The search covers 9 crystals that contain titanium and seeks a shear modulus of 51.51 GPa, within 4.00 GPa, using PET-MAD-S 1.6 in UPET for one candidate after another.

Earlier calculations provide the formation energy of every candidate. The table shows these values.

```
candidate   structure  formation energy (eV/atom)
TiWC             P3m1                      -0.576
HfTiN2          P-6m2                      -1.889
HfTiTaN3         P3m1                      -1.648
ZrHfTi2N4        P2/m                      -1.937
Ti2Nb3N5         C2/m                      -1.498
TiWCN              Cm                      -0.768
Zr2HfTi2N5       Immm                      -1.930
TiVC              R3m                      -0.662
Ti8Si7Ge         Fmmm                      -0.528
```

The search relies on a trend from earlier results for crystals that contain titanium: where the formation energy is higher, the shear modulus is mostly lower.

A calculation for Zr2HfTi2N5, the first candidate, gives a shear modulus of 138.40 GPa. Too high. A candidate with a higher formation energy follows, namely TiVC at -0.662 eV/atom, and yields 49.88 GPa. This crystal meets the target of 51.51 GPa, so no further candidate follows.